We sought the pressure at which the density of ZrHfPb2O6 (P4/mmm) reaches 9.062 g/cm³, within 0.020 g/cm³, using PBE calculations in Quantum ESPRESSO. Runs are available at 0, 3, 6 and 9 GPa and at no other settings.

The first run, at 0 GPa, gives 8.903 g/cm³. Because pressure raises the density, a result that is too low points towards 3 GPa. The calculation at that setting gives 9.065 g/cm³. As this falls within the tolerance, the search stops, having taken two runs in total. Exactly 9.062 g/cm³ would be expected near 2.94 GPa, as estimated by interpolation between the runs.